## Searching over the isotropic strain for a chosen width of the top valence band of NaCl (rock salt)

Which isotropic strain brings the width of the top valence band of NaCl (rock salt) to 0.81 eV, give or take 0.01 eV? The calculations below, done with PBE in the unnamed code, settle it. As for the grid, it covers -2.5, -2, 0 and +1.5 % and nothing in between, since no other settings could be run.

First try: 0 %, which gives 0.71 eV. The result falls short, but one point can't tell which way to move. At -2 %, the second run gives 0.79 eV. Linearly, the last two runs point to about -2.50 %. I used -2.5 %, the nearest setting, and got 0.81 eV. Close enough: the result is within tolerance, and three runs were needed in total.

For reference, this table lists every run from the steps above, in order.

| strain (%) | top valence band width (eV) |
|---|---|
| 0 | 0.71 |
| -2 | 0.79 |
| -2.5 | 0.81 |